**Selecting a crystal from crystals of space group P6_3/mmc by its Young's modulus**

The aim is to find which of 12 crystals of space group P6_3/mmc has a Young's modulus of 125.28 GPa, within 3.00 GPa. The Young's modulus is calculated for one candidate at a time, with PBEsol in VASP.

Earlier calculations provide the mean nearest-neighbour distance of the candidates. The following table summarises them.

\begin{tabular}{lr}
\hline
candidate & mean nearest-neighbour distance (Å) \\
\hline
Nb2AlN & 2.34 \\
BaAuBi & 3.09 \\
KHgAs & 2.95 \\
NaLiS & 2.57 \\
YP & 2.74 \\
Li3As & 2.53 \\
InAgO2 & 2.09 \\
KMgBO3 & 1.72 \\
AlAuS2 & 2.31 \\
GaBiO3 & 2.02 \\
Al & 2.82 \\
K3Bi & 3.57 \\
\hline
\end{tabular}

Earlier results for crystals of space group P6_3/mmc show that those with a larger mean nearest-neighbour distance mostly have a lower Young's modulus. This guides the choice of candidates. The search starts with KHgAs, which gives 42.49 GPa. Since the result is too low, AlAuS2 is chosen next for its smaller mean nearest-neighbour distance of 2.31 Å. It yields 83.81 GPa. A result that is too low calls for a smaller mean nearest-neighbour distance. The candidate GaBiO3 has 2.02 Å. It yields 124.92 GPa. The target was 125.28 GPa, and this result lies within the tolerance. This crystal is therefore the one that was sought.